Sought here is the biaxial strain in the (001) plane that gives Cu10Hg2Sb4S13 (I-42m) a strain normal to the plane of -2.68 % within 0.30 %. The values come from PBEsol in GPAW. Sampling is restricted to -2, -1, +1 and +2 %, with nothing in between.

First run: -2 %, giving 2.73 %. It is known that a crystal that is stretched in a plane usually gets thinner across it. With the current value too high, that points to +1 %, and the run there gives -1.24 %. Drawing a straight line through the last two points puts the target near +2.1 %, so +2 % comes next and gives -2.48 %. The target of -2.68 % is met within the tolerance, and the search is complete after three runs.